Finding the right biaxial strain in the (11-20) plane for a chosen volume per atom in NbInC2 (P6_3mc)

We want the biaxial strain in the (11-20) plane at which NbInC2 (P6_3mc) has a volume per atom of 15.26 Å³, to within 0.03 Å³, and we find it with PBEsol calculations in VASP. Only -1.2, 0, +1.2 and +2.4 % are available as settings for the runs.

At +2.4 %, the first calculation comes out at 15.66 Å³. With the current value too high, we can use a simple physical fact. Stretching a crystal usually gives it more volume. Following this, the search moves to 0 % and obtains 15.24 Å³. This meets the target of 15.26 Å³ within the tolerance, so no further runs are needed. In all, the search took two runs. If we interpolate between the runs, exactly 15.26 Å³ falls at about +0.11 %.